Calculations with PBEsol in VASP are used to locate the pressure at which MgBe2N2 (P-3m1) has a lattice parameter c of 5.0388 Å, within 0.0020 Å. Calculations are available only at 0, 1.5, 3 and 4.5 GPa.

A first calculation at 0 GPa yields 5.0656 Å. It is known that pressure usually shortens the lattice parameters. Given a result that is too high, the search continued with 3 GPa, which gave 5.0389 Å. With this result inside the tolerance, the search is complete.